Among 14 crystals of three elements, we looked for one with a longitudinal speed of sound of 6.670 km/s, allowing 0.200 km/s, and evaluated the candidates one by one with PBE in Quantum ESPRESSO 7.5.

For each candidate the volume per atom is already known from earlier calculations:

| candidate | structure | volume per atom (Å³) |
|---|---|---|
| Rb8Se3S | Pm-3m | 43.380 |
| Sc3InB | Pm-3m | 20.624 |
| Mg3ZnO4 | P4/mmm | 9.770 |
| YScCu2 | Heusler | 19.162 |
| AlGa2P3 | P3m1 | 20.885 |
| SiPbO4 | F-43m | 24.810 |
| GaInP2 | P-4m2 | 23.610 |
| Al5GaN6 | R3 | 10.849 |
| NaLuO2 | I4_1/amd | 12.710 |
| NaLaO2 | I4_1/amd | 16.671 |
| Sc3PbC | Pm-3m | 18.927 |
| LaSnPb2 | P4/mmm | 29.947 |
| HfGeO4 | P-42_1m | 11.293 |
| TiTl2F6 | P-3m1 | 17.480 |

The choice is guided by earlier results for crystals of three elements, in which a larger volume per atom mostly came with a lower longitudinal speed of sound.

Starting with NaLaO2, we obtain 5.235 km/s. The value is below the target, and the next candidate therefore has a smaller volume per atom. For Al5GaN6, with 10.849 Å³, the result is 9.703 km/s. A linear estimate from the last two results points to a volume per atom of about 14.801 Å³. Among those left, NaLuO2 (12.710 Å³) is closest, with a result of 5.200 km/s. Since the result is too low, we chose HfGeO4, whose volume per atom is smaller at 11.293 Å³, and obtained 6.681 km/s. That is close enough to the target, 6.670 km/s, and the search ends with this crystal after four runs.